## Finding the strain along [11-20] under uniaxial stress that gives Se (P3_121) a chosen volume per atom

At what strain along [11-20] under uniaxial stress does the volume per atom of Se (P3_121) come to 26.497 Å³, within 0.020 Å³? Calculations with r2SCAN+D3(BJ) in GPAW answer this. The available settings are limited to -1, 0, +1 and +2 %.

Our first try is at +2 %, which gives 26.821 Å³. Our current value is too high, and stretching a crystal usually gives it more volume. The search therefore moves to +1 %, which gives 26.707 Å³.

Drawing a straight line through the last two results, we expect the target near -0.8 %. We take the closest available setting, -1 %, and get 26.489 Å³. This is close enough to the target, and no further runs are needed.

All the runs from this section are collected in the following table, in the order in which they were done.

| strain (%) | volume per atom (Å³) |
|---|---|
| 2 | 26.821 |
| 1 | 26.707 |
| -1 | 26.489 |